**Looking through crystals of space group P4/mmm for a crystal of the right band gap**

The task is to pick, from 8 crystals of space group P4/mmm, a crystal whose band gap is 2.175 eV, within 0.040 eV. The band gap is computed with PBEsol+U in SIESTA 5.4.2, one candidate after another. All structures used here come from an earlier relaxation with PBEsol.

As a guide, the mean atomic mass of all candidates is listed here.

```
candidate   mean atomic mass (u)
HfTiGe2O6                  46.76
ZrHfPb2O6                  78.01
HfTiPb2O6                  73.68
HfTiSn2O6                  55.98
BaSrTiSnO6                 48.75
Mg2HfTiO6                  37.10
BaTi2PbO6                  53.63
BaTi2SnO6                  44.78
```

Earlier results for crystals of space group P4/mmm suggest that a higher mean atomic mass usually goes with a larger band gap, and we use that to guide the choice. I started with HfTiGe2O6, whose band gap comes out as 1.143 eV. Since the result is too low, I moved to a crystal with a higher mean atomic mass, namely ZrHfPb2O6 (78.01 u), which gives 2.322 eV. The linear estimate from the last two results is a mean atomic mass of roughly 74.11 u. HfTiPb2O6, with 73.68 u, is the closest of those left, and its result is 2.150 eV. This crystal matches the target within tolerance, which ends the search.